Screening crystals of four elements for a target value of the effective hole mass

Using SOGGA in VASP, the effective hole mass is calculated for one candidate after another, in order to find which of 9 crystals of four elements reaches 0.318 mₑ within 0.010 mₑ.

The values of band gap from earlier calculations are collected in the following table.

\begin{tabular}{lr}
\hline
candidate & band gap (eV) \\
\hline
Al3GaIn2P6 (P3m1) & 1.1 \\
Ca3Zr2HfN6 (C2/m) & 0.3 \\
Zr2SiGeO8 (I-4m2) & 4.7 \\
MgZn2SeS2 (I-4m2) & 2.0 \\
NaGa2AgTe4 (I-4) & 0.8 \\
In4SeC2S (I-4) & 0.5 \\
Zn3HgSeS3 (R3m) & 1.0 \\
ZnHg2PbTe4 (R3m) & 0.3 \\
Zn3CdSeS3 (R3m) & 1.5 \\
\hline
\end{tabular}

Among crystals of four elements, a larger band gap has in earlier results mostly gone with a larger effective hole mass, and the search is guided accordingly. The search begins with NaGa2AgTe4. Its effective hole mass is calculated to be 0.218 mₑ. The result lies below the target. The next choice is therefore Al3GaIn2P6, whose band gap of 1.1 eV is larger. Its result is 0.321 mₑ. The search is thus complete: this crystal meets the requirement within the tolerance.